The goal is the pressure that brings the change in volume per atom of GaAs (wurtzite) to -4.5 %, within 0.3 %. We calculate with PBE in the unnamed code. For this question, the data set offers runs at 1.5, 3, 4.5 and 6 GPa and nowhere else.

At 1.5 GPa, the first calculation yields -2.3 %. A value that is too high at the outermost setting leaves only one direction open. The search therefore tries 4.5 GPa next and obtains -6.2 %. A linear estimate from the last two runs puts the target near 3.2 GPa. We run at 3 GPa, the closest setting available, and obtain -4.3 %. With this result inside the tolerance, the search is complete.

Here, in chronological order, are all the runs covered above.

```
pressure (GPa)	change in volume (%)
1.5	-2.3
4.5	-6.2
3	-4.3
```